# Matching a set maximum zone-centre phonon frequency without LO shift within a group of crystals that contain germanium

The task is to find a crystal among 15 crystals that contain germanium whose maximum zone-centre phonon frequency without LO shift is 723.4 cm⁻¹. A deviation of 20.0 cm⁻¹ is allowed. We calculate one candidate after another with PET-OMat-S in UPET 0.3.1. We start from known values. The table shows the mean nearest-neighbour distance of each candidate, taken from earlier calculations.

```
candidate             mean nearest-neighbour distance (Å)
Sc2V2SiGe (P4mm)                                     2.63
Ga2Fe9Ge (I4/mmm)                                    2.48
VGeO4 (Cmmm)                                         1.92
HfGe3Sn2S9 (Cmmm)                                    2.53
Co8Si7Ge (Pm)                                        2.29
TiVSi2Ge2 (F222)                                     2.56
Ta2NbGe3 (P-3m1)                                     2.63
IrRuGePb (P4mm)                                      2.71
Fe3Co4Ni2Ge3 (P-3m1)                                 2.47
CoNi3Si3Ge (Pm)                                      2.30
GeSb2Te2S2 (I-4m2)                                   2.81
Ti3Ge (Pm-3n)                                        2.60
Si8GeC (R3m)                                         2.23
GeSb2Te2S2 (Cm)                                      2.59
LaCeFe2Ge2 (P4mm)                                    2.60
```

We know something about crystals that contain germanium from earlier results. When their mean nearest-neighbour distance rises, their maximum zone-centre phonon frequency without LO shift mostly falls. So a candidate with a larger mean nearest-neighbour distance likely has a lower maximum zone-centre phonon frequency without LO shift. The first candidate is Ti3Ge. Its maximum zone-centre phonon frequency without LO shift comes out as 313.2 cm⁻¹. Too low. We move to a smaller mean nearest-neighbour distance and choose Si8GeC (2.23 Å). The result is 729.8 cm⁻¹. This is the crystal we were looking for. The search stops here.